The task is to find, among 9 crystals of space group Imm2, a crystal whose Young's modulus is 83.2 GPa to within 6.0 GPa. I run PET-OMat-S calculations in UPET for one candidate after another. From earlier calculations I already know the volume per atom of each candidate:

```
candidate    volume per atom (Å³)
In5As2P3                   27.679
Ga7Sb4P3                   25.851
TiTa5C3N3                  11.777
CoNi3RuSi10                13.549
NiCuRh                     12.393
Al3Sb2P                    26.679
Al2NiCu                    12.986
BeCd2Se2S                  23.760
TiTa2VO8                   11.629
```

I choose the next candidate using a trend from earlier results: in crystals of space group Imm2, a larger volume per atom mostly comes with a lower Young's modulus.

1. I begin the search with In5As2P3 and obtain a Young's modulus of 73.8 GPa.
2. That is too low, so I turn to a crystal with a smaller volume per atom: Al3Sb2P, whose volume per atom is 26.679 Å³. It gives 83.3 GPa.

So this is the crystal the search was after, and I stop here.